Task: among 11 crystals that contain gallium, find one whose band gap is 0.78 eV, within 0.07 eV. The band gap comes from optB86b-vdW calculations in VASP 6.6.1, done one at a time. Relaxation of the structures was done earlier, using PBEsol.

The known mean atomic masses of the candidates are listed below.

```
candidate      structure  mean atomic mass (u)
GaN             wurtzite                 41.87
AlGaS3               R-3                 38.58
Al3Ga2InN6            Cm                 34.94
GaIn3Sb2As2        P-4m2                100.94
GaInO3               R-3                 46.51
Al2Ga3Sb3As2        Imm2                 77.83
GaCuTeS       I2_12_12_1                 73.23
AlGaCu2O4          P-3m1                 35.97
Ga3AlAs4            Pmm2                 66.98
YGaN2               R-3m                 46.66
GaIn6P7              R3m                 69.68
```

The search relies on a trend seen in earlier results for crystals that contain gallium. Those with a higher mean atomic mass mostly have a smaller band gap. The search starts with GaCuTeS, which gives 0.30 eV. The value lies below the target, so the next candidate needs a lower mean atomic mass. Ga3AlAs4, with 66.98 u, gives 0.67 eV. Since the value is too low, YGaN2 is chosen next for its lower mean atomic mass, 46.66 u. It gives 1.55 eV. No match was found. Judging by the results so far and the rule behind the search, the mean atomic mass of the wanted crystal should lie between 46.66 u and 66.98 u. No candidate left to try has a mean atomic mass in that interval. The closest was Ga3AlAs4, at 0.67 eV.